# Which value of the biaxial strain in the (110) plane gives Ta3Ga2 (P4/mbm) the wanted strain normal to the plane

We sought the biaxial strain in the (110) plane at which the strain normal to the plane of Ta3Ga2 (P4/mbm) reaches −1.47 %, within 0.20 %. The strain normal to the plane was calculated with PBE in VASP. Only -2, -1, +1 and +2 % are available as settings for the runs.

At +1 %, the result is −0.74 %. The current result is too high. Because a crystal that is stretched in a plane usually gets thinner across it, the search moved to +2 %, which gave −1.45 %. This meets the target within the tolerance. The search required two runs.